Adjusting the pressure to set the minimum direct gap of NaBr (rock salt)

Using G0W0@PBE in ABINIT 10.8.3, we look for the pressure at which the minimum direct gap of NaBr (rock salt) equals 7.054 eV to within 0.040 eV. The crystal structures had been relaxed with PBE before these calculations. Keep in mind that calculations can be run only at 0, 2, 4, 6 and 8 GPa, so the answer has to be one of these settings.

Our starting point is 0 GPa, which gives 6.403 eV. Because the first run already sat at the end of the range and came out too low, every remaining setting lies on one side of it. We therefore continued with 2 GPa and obtained 6.645 eV. A straight line through the last two runs reaches the target at about 5.4 GPa. The nearest available setting is 6 GPa, which gives 7.040 eV. With this result inside the tolerance, the search is complete. It took three runs in total.